For BaTi2PbO6 (P4/mmm), the maximum zone-centre phonon frequency without LO shift should reach 697.6 cm⁻¹, within 5.0 cm⁻¹. The pressure needed is found with PET-OMAD-S in UPET 0.3.1. Calculations are available only at 0, 5, 10 and 15 GPa.

At 0 GPa, the first run gives 666.3 cm⁻¹.

Too low at the end of the range: the first run leaves only one side to search. Running 5 GPa next gives 699.7 cm⁻¹. This is within the tolerance, so the search ends after two runs.